# The isotropic strain needed for a given band gap of TlBiS2 (R-3m)

For TlBiS2 (R-3m), the question is which isotropic strain gives a band gap of 0.72 eV, with a tolerance of 0.01 eV. The runs use PBE in the unnamed code. Calculations are available only at 0, +0.6, +1.2, +1.8, +2.4 and +3 %.

The first run, at 0 %, gives 0.50 eV. At the first setting, which lies at the edge of the range, the value was too low. The search continues on the only side left, with +0.6 %, and the result is 0.55 eV.

By a linear estimate from the last two runs, the target lies at about +2.64 %. The closest setting that can be used is +2.4 %, and it gives 0.68 eV. On a straight line through the last two runs, the target falls at roughly +2.95 %. The next run is therefore at +3 %, which gives 0.72 eV. The result is within the tolerance, and with that the search is complete after four runs.